Problem: which of the 12 crystals of space group R3m has a band gap of 3.771 eV, to within 0.200 eV? The band gap is calculated with PBE0 in VASP, one candidate at a time. Structural relaxation had been carried out beforehand with PBEsol. Each candidate's mean atomic mass is already available and is listed here.

\begin{tabular}{lr}
\hline
candidate & mean atomic mass (u) \\
\hline
HgCdTe2 & 142.1 \\
GePb4Te4Se & 149.1 \\
ZrTiSn2O6 & 47.3 \\
Al4Sb3As & 68.5 \\
Mg3CdSiSnO8 & 32.9 \\
Al3Ga2SbAs4 & 64.2 \\
NaSeCN & 32.0 \\
Al5As4P & 46.6 \\
InAlSb2 & 96.3 \\
ScAlN2 & 25.0 \\
ZnPbSeS & 95.9 \\
BaTiO3 & 46.6 \\
\hline
\end{tabular}

Earlier results for crystals of space group R3m show that those with a higher mean atomic mass mostly have a smaller band gap. This guides the choice.

First, GePb4Te4Se: 1.311 eV.

The result is too low, so a crystal with a lower mean atomic mass comes next: ZnPbSeS, with a mean atomic mass of 95.9 u. It gives 1.027 eV.

Against expectation, ZnPbSeS moved away from the target. The mean atomic mass is therefore not decisive on its own. The search continues. Since the value falls short of the target, we choose a lower mean atomic mass: ScAlN2 (25.0 u), which gives 4.983 eV.

Too high. We therefore take Al3Ga2SbAs4, whose mean atomic mass is higher (64.2 u), and obtain 1.757 eV.

Linearly, the target corresponds to a mean atomic mass of about 39.7 u. Among the remaining crystals, Mg3CdSiSnO8, with 32.9 u, is nearest. It gives 4.340 eV.

Above target, so the next candidate has a higher mean atomic mass. This is ZrTiSn2O6, at 47.3 u, giving 3.865 eV.

We have found the crystal matching 3.771 eV, after six runs.